**Which of the films with (10-10) faces has the wanted electron affinity**

Among 9 films with (10-10) faces, we look for one with an electron affinity of 3.87 eV ± 0.06 eV. Candidates are calculated one by one with PBE+D3(BJ) in VASP 6.6.1. The geometries come from a prior relaxation with PBE.

Earlier calculations give the band gap of each candidate:

| candidate | crystal structure | film | band gap (eV) |
|---|---|---|---|
| AlAs(10-10) | wurtzite | 7.0 Å | 1.61 |
| SiC(10-10) | wurtzite | 16.1 Å, H-capped | 2.55 |
| ZnO(10-10) | wurtzite | 8.5 Å | 1.03 |
| CdS(10-10) | wurtzite | 14.6 Å | 1.36 |
| GaN(10-10) | wurtzite | 5.6 Å | 1.79 |
| GaP(10-10) | wurtzite | 13.5 Å | 1.37 |
| Si5SnC6(10-10) | P31m | 14.3 Å | 1.74 |
| MgZnO2(10-10) | R-3m | 5.3 Å | 1.02 |
| AlN(10-10) | wurtzite | 5.4 Å | 2.53 |

For films with (10-10) faces, a larger band gap has mostly gone with a smaller electron affinity in earlier results, and the choice follows this.

For Si5SnC6(10-10), the first candidate, the electron affinity is 4.12 eV. Since the value is too high, the next candidate has a larger band gap: GaN(10-10), with 1.79 eV. Result: 3.92 eV. The search is over: this is the crystal sought. Total: two runs.